## Search over pressure for a chosen Fermi velocity of InCu2Au (F-43m)

Question: at which pressure does the Fermi velocity of InCu2Au (F-43m) reach 13.08 ×10⁵ m/s, within 0.02 ×10⁵ m/s? Answered with PBEsol calculations in ABINIT 10.8.3. Runs are limited to 0, 4, 8, 12 and 16 GPa.

Starting at 0 GPa, the result is 12.75 ×10⁵ m/s. With the first run at one end of the range and its value too low, there is only one direction left to search. 8 GPa comes next and yields 12.99 ×10⁵ m/s. The last two points put the target near 11.0 GPa on a straight line. Run at 12 GPa, the nearest available, gives 13.09 ×10⁵ m/s. That is near enough to 13.08 ×10⁵ m/s, so the search ends after three runs.